# NbMo (Cmmm): the pressure that gives a chosen mean nearest-neighbour distance

This section asks which pressure gives NbMo (Cmmm) a mean nearest-neighbour distance of 2.7293 Å, within 0.0030 Å, and answers it with PBEsol calculations in SIESTA. Calculations can be done at 0, 4, 8 and 16 GPa and at no other setting.

The first run, at 0 GPa, gives 2.7583 Å. It is known that pressure usually brings the atoms closer together. With the current value too high, the search continues at 4 GPa, which yields 2.7441 Å. By a linear estimate from the last two runs, the target lies at about 8.2 GPa. The next run is at 8 GPa, the nearest available setting, and gives 2.7313 Å. This agrees with 2.7293 Å to within the tolerance, and the search is complete.

The table below lists every run described above, in the order in which it was made.

```
pressure (GPa)  mean nearest-neighbour distance (Å)
0                                            2.7583
4                                            2.7441
8                                            2.7313
```